Which of these 14 crystals that contain aluminium has a band gap of 0.56 eV, to within 0.10 eV? We find out by calculating candidates one after another with PBEsol in VASP.

Here is the mean nearest-neighbour distance of each candidate, taken from earlier calculations:

| candidate | mean nearest-neighbour distance (Å) |
|---|---|
| AlGaIn6P8 (Pm) | 2.47 |
| TaAlPb2O6 (Fm-3m) | 2.10 |
| BaHfAl2O6 (Imm2) | 1.98 |
| Al2GaInTe2Se2 (C2) | 2.65 |
| Al7CuRu8 (I4/mmm) | 2.56 |
| HfAl2PbO6 (Imm2) | 1.96 |
| AlGa4P4N (R3m) | 2.22 |
| AlGa7As8 (P3m1) | 2.45 |
| Al5GaN6 (R3) | 1.89 |
| YAl2Ga3N6 (P-4m2) | 1.96 |
| AlGa3In2Sb5As (Cm) | 2.62 |
| Al3In3AsP5 (Cm) | 2.41 |
| Al6Fe (Cmcm) | 2.48 |
| Al4GaSb5 (I-4) | 2.66 |

Among crystals that contain aluminium, those with a larger mean nearest-neighbour distance mostly have a smaller band gap, judging by earlier results. That shapes which candidate we try.

1. Starting with BaHfAl2O6, we get a band gap of 3.84 eV.
2. Too high. Next is Al2GaInTe2Se2, whose mean nearest-neighbour distance is larger at 2.65 Å, and it gives 0.00 eV.
3. A linear estimate from the last two points lands at about 2.55 Å for mean nearest-neighbour distance. The closest remaining candidate is Al7CuRu8 (2.56 Å), which gives 0.00 eV.
4. Too low. Next is AlGa7As8, whose mean nearest-neighbour distance is smaller at 2.45 Å, and it gives 0.51 eV.

This crystal fits the requirement, which wraps up the search after four runs.